Target: a lattice parameter a of 3.81 Å for Sb2Te3 (single layer), within 0.01 Å. Setting varied: share of Te replaced by S. Method: LDA in VASP. The data set covers 0, 33.3, 50, 91.7 and 100 % and no other settings.

First run: at 100 %, 3.79 Å.

At the end setting of the first run, the value was too low. So the search can only move one way. 91.7 % comes next, with a result of 3.81 Å.

The result is within the tolerance, so no further run is needed.